Search for a target minimum direct gap among crystals that contain rubidium

Among 17 crystals that contain rubidium, a crystal is sought whose minimum direct gap equals 6.062 eV, within 0.200 eV. Each candidate is calculated in turn with r2SCAN in VASP. The crystal structures were relaxed beforehand with PBE. Each candidate's mean atomic mass, known beforehand, is given in the following table.

```
candidate,mean atomic mass (u)
RbBiP2Se6 (P2_1),83.0
RbLiSO4 (P6_3),26.9
Rb2PtS2 (Immm),86.0
Rb2Zr2O5 (P4/mmm),48.2
Cs4RbI3Br2 (P4/mmm),115.8
RbKSn2I6 (P4/mmm),112.3
Rb5AgSe3 (P-62m),85.8
Rb2SnCl6 (Fm-3m),55.8
RbK3Te4Se (Imm2),88.0
RbBa4Sb3O (I4/mcm),112.9
Rb3NbO8 (I-42m),39.8
CsRbF2 (R-3m),64.1
Rb2SnI6 (Fm-3m),116.8
Cs4RbBr2Cl3 (P4/mmm),88.3
RbTlSn2I6 (P4/mmm),128.9
Rb2TeCl6 (Fm-3m),56.8
CsRb3ICl3 (Pm-3m),77.8
```

Among crystals that contain rubidium, a higher mean atomic mass has mostly gone with a smaller minimum direct gap in earlier results. The choice of candidate follows this.

The first candidate is RbKSn2I6, with a calculated minimum direct gap of 0.572 eV. Since the result falls short of the target, the next candidate is Rb3NbO8, with a lower mean atomic mass of 39.8 u. Its result is 3.419 eV. This is too low, so a crystal with a lower mean atomic mass comes next: RbLiSO4, whose mean atomic mass is 26.9 u. It gives 5.984 eV. In total three runs were needed to find the crystal that was looked for.